### Determination of the biaxial strain in the (100) plane that yields a prescribed density in Cd8Te6SeS (Pmm2)

The aim is a density of 5.415 g/cm³ for Cd8Te6SeS (Pmm2), with a tolerance of 0.006 g/cm³. The required biaxial strain in the (100) plane is located by a series of PBE calculations in GPAW. The settings considered here are restricted to -1, -0.5, 0, +0.5 and +1 %.

The first run, at +0.5 %, yields 5.447 g/cm³.

It is known that stretching a crystal usually lowers its density. With the current value too high, the calculation was therefore repeated at +1 %, which yielded 5.415 g/cm³.

The target is thus reached within the tolerance, and the search was completed after two runs.